### Target minimum direct gap among crystals of three elements

Which of 11 crystals of three elements has a minimum direct gap of 6.04 eV, within 0.20 eV? The minimum direct gap is calculated with HSE06@PBE in GPAW, one candidate at a time. All structures were relaxed with r2SCAN before these calculations. Each candidate is listed below with its mean atomic mass, which is already known.

| candidate | structure | mean atomic mass (u) |
|---|---|---|
| Si3GeO8 | P-4m2 | 23.7 |
| SrGa2Te4 | Cccm | 105.4 |
| Mg2As2O7 | C2/m | 28.2 |
| SiGeO4 | Fmmm | 27.5 |
| Cs2HI | P4/mbm | 98.4 |
| CsPt2Se3 | R-3m | 126.7 |
| ZrHf3O8 | P-4m2 | 62.9 |
| PbSe2O5 | P2_1/c | 55.6 |
| SnPbF4 | C222_1 | 67.0 |
| HfSiO4 | P2_1/c | 45.1 |
| LaSO | Cmce | 62.3 |

Earlier results for crystals of three elements show that a higher mean atomic mass mostly comes with a smaller minimum direct gap. This trend guides the choice of candidates.

First, SnPbF4 is calculated. Its minimum direct gap is 4.13 eV.

The result is too low. The next candidate, Mg2As2O7, has a lower mean atomic mass (28.2 u) and gives 5.41 eV.

Too low. Moving to a lower mean atomic mass, the next candidate is Si3GeO8 (23.7 u), with a result of 6.78 eV.

The result is too high. The next candidate, SiGeO4, has a higher mean atomic mass (27.5 u) and gives 6.10 eV.

This crystal therefore meets the criterion, and the search stops after four runs.